The strain along [100] under uniaxial stress at which RuP2 (Pnnm) attains a given mean nearest-neighbour distance

The question is at which strain along [100] under uniaxial stress the mean nearest-neighbour distance of RuP2 (Pnnm) reaches 2.292 Å, within 0.002 Å. Calculations with PBEsol in GPAW 26.7.0 provide the answer. Only the settings 0, +1, +2 and +3 % can be examined, as the runs are restricted to these values.

The value obtained at 0 %, the starting point, is 2.273 Å. Because stretching a crystal usually moves its atoms apart, a result that is too low points to the side of the range where +1 % lies, and the run at that setting gave 2.280 Å. Drawing a straight line through the last two points suggests a setting of about +2.7 %. The calculation at +3 %, the nearest possible value, gives 2.297 Å. A straight line through the last two results reaches the target at about +2.4 %. The nearest available setting is +2 %, which gives 2.289 Å. The search thus closes without a match. The results at +2 % and +3 % lie on either side of the target of 2.292 Å, with +2 % the nearer at 2.289 Å, but neither is within the tolerance. Joining the two results by a straight line puts the target at approximately +2.4 %.